Target shear modulus 241 GPa, tolerance 5 GPa, among 11 crystals that contain aluminium. Calculations one candidate at a time, LDA in CP2K 2026.2. Volume per atom of each candidate, from earlier calculations:

```
candidate           volume per atom (Å³)
Al3GaO6 (R3)                         8.6
Al2GaInSb2As2 (Pm)                  26.4
Al3AsP2 (P3m1)                      20.8
YAlN2 (R-3m)                        11.0
AlInS3 (R32)                        19.1
AlInBSb3 (Cc)                       25.8
Al2SbAs (P3m1)                      25.3
AlN (rock salt)                      8.0
GaAlSb2 (R3m)                       28.1
Al2BiAs (P3m1)                      26.3
Al4TeSe2S (R3m)                     24.6
```

The choice of candidate relies on earlier results for crystals that contain aluminium, in which a larger volume per atom mostly came with a lower shear modulus.

For Al3GaO6, calculated first, the result is 144 GPa. Since the value is below the target, AlN follows, with its smaller volume per atom of 8.0 Å³. It gives 243 GPa. The target was 241 GPa, and this crystal meets it. Search stopped after two runs.